# A search among crystals that contain antimony for a prescribed minimum direct gap

The question addressed is which of 11 crystals that contain antimony reaches a minimum direct gap of 0.320 eV, within 0.040 eV. The minimum direct gap is obtained candidate by candidate from r2SCAN calculations in the unnamed code. Earlier calculations provide the volume per atom for every candidate, as given in the following table.

```
candidate           volume per atom (Å³)
ZnCdSb4 (F222)                      29.9
GaAlSb2 (P-4m2)                     29.2
AlIn2SbAs2 (Cm)                     28.5
Y4Sb2S3 (P-43m)                     34.0
Al2Ga3InSb6 (P31m)                  30.0
AgSbSeS (R3m)                       22.5
Sr4RhSbO8 (C2/m)                    14.2
GaSb (wurtzite)                     28.8
BaCaCd4Sb4 (P2/m)                   30.9
AlGa2InSb4 (R3m)                    30.6
Al5Sb3As2 (Imm2)                    26.7
```

Since earlier results for crystals that contain antimony show a smaller minimum direct gap mostly where the volume per atom is larger, the candidates are chosen with this in view.

The search begins with AlGa2InSb4, which gives 0.234 eV. As the result falls short of the target, the next candidate should have a smaller volume per atom. GaAlSb2, at 29.2 Å³, is chosen and yields 0.883 eV. The last two results, joined by a straight line, point to a volume per atom of about 30.4 Å³. Calculation for the nearest remaining candidate, Al2Ga3InSb6 with 30.0 Å³, returns 0.285 eV. The search among the crystals is therefore complete, with this crystal meeting the target of 0.320 eV.